To see where the lattice parameter a of HfO2 (P4_2/nmc) comes to 3.3863 Å within 0.0100 Å, I varied the share of Hf replaced by Ti and calculated each case with PBE in Quantum ESPRESSO. The settings available to me are 0, 25, 50, 75 and 100 %, and nothing in between.

Starting at 0 %, I got a value of 3.6026 Å. The value from my first run was too high, and that run had used the last setting available in that direction. That left one side only, so I tried 50 % and got 3.5222 Å.

That moved toward the target, though not enough. I continued to 75 % and got 3.4509 Å. A linear estimate from the two latest runs gives about 98 %. The nearest available setting is 100 %, and there the result was 3.3903 Å. This is close enough to 3.3863 Å, and the search ended with that run.